### Tuning the density of TiC (rock salt) by pressure

The question addressed here is what pressure gives TiC (rock salt) a density of 5.13 g/cm³, allowing a deviation of 0.01 g/cm³. It is answered by calculations with GFN1-xTB in tblite. Runs can be carried out at 0, 3, 6 and 12 GPa and at no other settings.

A first calculation at 0 GPa gives a value of 5.07 g/cm³.

So far the value is too low. It is known that pressure raises the density. The search therefore continues with 6 GPa, and the result is 5.18 g/cm³.

From a linear estimate based on the last two runs, about 3.3 GPa is expected to give the target. The calculation is therefore run at 3 GPa and returns 5.13 g/cm³.

This value meets the target within the tolerance, and the search is therefore complete.

The following table gives all runs described above, in the order in which they were made.

| pressure (GPa) | density (g/cm³) |
|---|---|
| 0 | 5.07 |
| 6 | 5.18 |
| 3 | 5.13 |